At which strain along [111] under uniaxial stress does the volume per atom of Li2Te (antifluorite) come to 23.08 Å³ within 0.01 Å³? This was determined from a series of PET-OMat-S calculations performed with UPET 0.3.1. Runs are available at -0.5, 0, +0.5 and +1 % and at no other settings.

The first run, at +1 %, gives 23.14 Å³. Because stretching a crystal usually gives it more volume, a result that is too high points towards 0 %. The calculation at that setting gives 23.00 Å³. The last two values, joined by a straight line, point to about +0.57 %. Since +0.5 % is the closest available setting, it was used next and gives 23.07 Å³. With the target of 23.08 Å³ now matched within the tolerance, the search ends after three runs.

For completeness, the calculations are collected in the following table in chronological order.

| strain (%) | volume per atom (Å³) |
|---|---|
| 1 | 23.14 |
| 0 | 23.00 |
| 0.5 | 23.07 |